The task is to find the biaxial strain in the (100) plane that gives Ag2CO3 (P2_1/m) a minimum direct gap of 1.08 eV within 0.01 eV. Each run is a PBEsol calculation in the unnamed code. Runs are restricted to the following settings: 0, +1.5, +3 and +4.5 %.

Starting at 0 %, the result is 1.17 eV.

The first result, taken at the outermost setting, exceeded the target. The search can only move one way from there, so +1.5 % followed, giving 1.13 eV.

A linear estimate from the last two points puts the target near +3.4 %. The closest setting that can be run is +3 %, and it gives 1.08 eV.

That result is within the tolerance of the target, which ends the search.

Below is each run in turn, in the same order as in the text above.

\begin{tabular}{lr}
\hline
strain (\%) & minimum direct gap (eV) \\
\hline
0 & 1.17 \\
1.5 & 1.13 \\
3 & 1.08 \\
\hline
\end{tabular}